### Finding the biaxial strain in the (0001) plane that gives Bi2TeI (R-3m) a target in-plane stress

The target here is an in-plane stress of -0.3 GPa for Bi2TeI (R-3m), accepted within 0.1 GPa. Runs at different values of the biaxial strain in the (0001) plane are calculated with PBE+D3(BJ) in CP2K until one meets it. The set of settings for which runs can be carried out is fixed to -1.5, -0.75, +0.75 and +1.5 %.

The search starts at +1.5 %, where the result is 0.7 GPa. The next setting follows from the fact that more stretching needs more tensile stress. Since the value so far is too high, the run is made at -0.75 %, and the result is -0.4 GPa. This result is within the tolerance, so the search ends here. If the results are interpolated, the setting for exactly -0.3 GPa comes out at about -0.545 %.